## Searching crystals of three elements for a target electronic permittivity

Which of 12 crystals of three elements has an electronic permittivity of 2.31, within 0.20? We calculate the electronic permittivity one candidate at a time with PBEsol in VASP 6.6.1. Below, each candidate is listed with its band gap from earlier calculations.

```
candidate,structure,band gap (eV)
Al3AsP2,Cc,1.374
CsBrF6,R-3,4.026
Sr6GeO8,Fm-3m,1.681
K4Br3Cl,Im-3m,4.138
CsRb3I4,Pm-3m,3.740
Si5GeN8,F-43m,3.415
Zr3Ge3N8,R-3m,1.137
HfTiS4,I-4,1.625
MgGeO3,R32,2.977
Ba3SrO4,Pm-3m,1.948
Hf3TiO8,I-42m,3.369
K2PtBr4,P4/mmm,1.394
```

Among crystals of three elements, a larger band gap has mostly gone with a lower electronic permittivity in earlier results, and the search uses this as a guide. The first candidate is Ba3SrO4, with an electronic permittivity of 4.19. Above target, so we choose a larger band gap. MgGeO3 (2.977 eV) gives 3.81. Too high. Moving to a larger band gap, we try CsRb3I4 (3.740 eV) and get 2.86. The value lies above the target. Next is CsBrF6, whose band gap of 4.026 eV is larger, and it gives 2.43. With this result, the crystal that was looked for is found after four runs.